Search among crystals that contain magnesium for a target effective electron mass

Which of 10 crystals that contain magnesium has an effective electron mass of 0.566 mₑ, within 0.020 mₑ? The effective electron mass is calculated with HLE17 in VASP, one candidate at a time. All calculations used structures relaxed earlier with r2SCAN. The minimum direct gap of each candidate, known from earlier calculations, is listed below.

```
candidate    structure  minimum direct gap (eV)
Ca2MgSe3         P-3m1                    3.563
MgSb2O6        P-42_1m                    0.324
Ca2MgTe3         P-3m1                    3.015
Mg2GaAgSe4       I-42m                    2.318
Mg2Cd2HgTe5        R3m                    1.059
Mg2GaCuSe4       I-42m                    1.819
Ca2MgS3          P-3m1                    4.056
Mg2ZnCd2Te5        R3m                    1.748
MgZnHgS3          P3m1                    1.776
MgAs2O6        P-42_1m                    0.390
```

The choice is guided by earlier results for crystals that contain magnesium: a larger minimum direct gap usually comes with a larger effective electron mass.

The first candidate is Ca2MgTe3, with an effective electron mass of 0.531 mₑ.

The result lies below the target, so Ca2MgSe3 is tried next, as its minimum direct gap is larger (3.563 eV). It gives 0.556 mₑ.

This is within the tolerance, and the search stops at this crystal after two runs.